To find out at which strain along the line at right angles to a shortest lattice vector under uniaxial stress the minimum direct gap of GaInS2 (single layer) equals 2.14 eV within 0.02 eV, a series of PBEsol runs was made in VASP 6.6.1. The available runs cover -1.5, 0, +1.5 and +3 %, and nothing in between or beyond.

The search begins at +1.5 %, with a result of 1.94 eV. Too low so far. To see which way the value moves, we add a run at +3 %, which gives 1.81 eV. Drawing a straight line through the last two results puts the target near −0.8 %. The nearest setting we can use is −1.5 %, with a result of 2.14 eV. This lands within the tolerance around the target of 2.14 eV, so no further runs are needed.